Take 12 crystals that contain fluorine. We look for a maximum zone-centre phonon frequency without LO shift of 1040 cm⁻¹, with a tolerance of 70 cm⁻¹. We calculate one crystal after another with PET-OMAD-S+D3(BJ) in UPET 0.3.1. First, the known values. Earlier calculations give each candidate's mean nearest-neighbour distance, as listed here.

| candidate | structure | mean nearest-neighbour distance (Å) |
|---|---|---|
| CsKPtF6 | F-43m | 2.187 |
| CsAsF6 | R-3m | 1.957 |
| C11F7 | C2/m | 1.331 |
| BaCdCl2F2 | R-3m | 2.460 |
| CsKPdF6 | F-43m | 2.165 |
| SnBr2F2 | Cmmm | 2.233 |
| MgF2 | rutile | 1.976 |
| CsKNiF6 | F-43m | 2.055 |
| H3CF | P2_1/c | 1.162 |
| LiAsF6 | R-3 | 1.809 |
| HfI2F2 | Cmmm | 2.310 |
| BeF2 | Ibam | 1.574 |

Earlier results for crystals that contain fluorine show a trend. Those with a larger mean nearest-neighbour distance mostly have a lower maximum zone-centre phonon frequency without LO shift. We use this to guide the choice.

The first candidate is CsKPdF6. Its maximum zone-centre phonon frequency without LO shift comes out at 585 cm⁻¹. We fell short. So we pick CsAsF6, which has a smaller mean nearest-neighbour distance of 1.957 Å. The result is 675 cm⁻¹. The value is below the target. Next comes a crystal with a smaller mean nearest-neighbour distance: LiAsF6, at 1.809 Å. Its result is 671 cm⁻¹. That is a step back. LiAsF6 moved away from the target, against the trend. So the mean nearest-neighbour distance alone does not decide it. We fell short. So we pick BeF2, which has a smaller mean nearest-neighbour distance of 1.574 Å. The result is 1066 cm⁻¹. This meets 1040 cm⁻¹ within the tolerance. So the search has found its crystal.